Using r2SCAN in VASP, we searched for the pressure at which the volume per atom of AgBr (rock salt) equalled 23.710 Å³ within 0.080 Å³. Only 0, 1, 2 and 4 GPa were open to calculation, so the answer had to be chosen from among these values.

Starting at 0 GPa, we found 24.180 Å³. Given a value that was too high, and given that pressure lowers the volume per atom, the search moved to 2 GPa. The calculation returned 23.242 Å³. Treating the last two results as lying on a straight line gave an estimate of about 1.0 GPa, so the next run was made at 1 GPa, yielding 23.683 Å³. This fell within the tolerance, so the search was complete after three runs.

For reference, the runs were tabulated as follows, in the sequence in which they were performed.

```
pressure (GPa)  volume per atom (Å³)
0                             24.180
2                             23.242
1                             23.683
```